Screening crystals that contain copper for a target maximum zone-centre phonon frequency without LO shift

Goal: among 13 crystals that contain copper, find one with a maximum zone-centre phonon frequency without LO shift of 238 cm⁻¹ within 10 cm⁻¹. Each candidate is calculated in turn with SevenNet-l3i5 using SevenNet. Earlier calculations give the volume per atom of each candidate:

\begin{tabular}{lrr}
\hline
candidate & structure & volume per atom (Å³) \\
\hline
Mg2Cu3O5 & C2/m & 9.96 \\
Ga2CuAuSe4 & I-4 & 24.11 \\
CdCuO2 & P-4m2 & 12.27 \\
In3Ni2Cu3Pd4 & P3m1 & 15.15 \\
InCuF4 & R-3m & 12.88 \\
CoNi3Cu8 & Pm-3m & 13.61 \\
CuAu2Ge3 & P-3m1 & 18.71 \\
AlInCu3O6 & R3m & 11.70 \\
LaCdCuAu & F-43m & 22.17 \\
Zn4CdCuO6 & Cm & 13.04 \\
YTaCu8Ag2 & R3m & 14.33 \\
Al4CoCu2Rh & P4/mmm & 12.91 \\
AlGaCu6 & Pmm2 & 12.46 \\
\hline
\end{tabular}

For crystals that contain copper, a larger volume per atom has mostly gone with a lower maximum zone-centre phonon frequency without LO shift in earlier results. The choice is guided by that.

First up: YTaCu8Ag2, with a maximum zone-centre phonon frequency without LO shift of 319 cm⁻¹. With the value too high, CuAu2Ge3 is tried next for its larger volume per atom of 18.71 Å³. Result: 202 cm⁻¹. That is too low, so a crystal with a smaller volume per atom is next: In3Ni2Cu3Pd4, whose volume per atom is 15.15 Å³. It gives 207 cm⁻¹. Search closed without a match. Based on the results so far and the rule guiding the search, the wanted crystal should have a volume per atom between 14.33 Å³ and 15.15 Å³, but no untried candidate falls in that range. The closest result was that of In3Ni2Cu3Pd4, at 207 cm⁻¹.